Finding the biaxial strain in the (0001) plane that gives Ga2In2SeS3 (P3m1) a wanted density

Using PBE+D3(BJ) in VASP, the density of Ga2In2SeS3 (P3m1) is calculated at several values of the biaxial strain in the (0001) plane until it comes to 4.57 g/cm³, within 0.01 g/cm³. Only the following settings can be run: 0, +0.5, +1 and +1.5 %.

Run 1 is at 0 %. It gives 4.60 g/cm³. So far the result is too high. From physics we know that stretching a crystal usually lowers its density. Following that, the next run is at +1 %, which gives 4.54 g/cm³. A straight line through the last two runs reaches the target at about +0.50 %. The nearest available setting is +0.5 %, which gives 4.57 g/cm³. The result falls within the tolerance. No further runs are needed.

Below is the full list of runs, in the same order as they were made.

```
strain (%)  density (g/cm³)
0                      4.60
1                      4.54
0.5                    4.57
```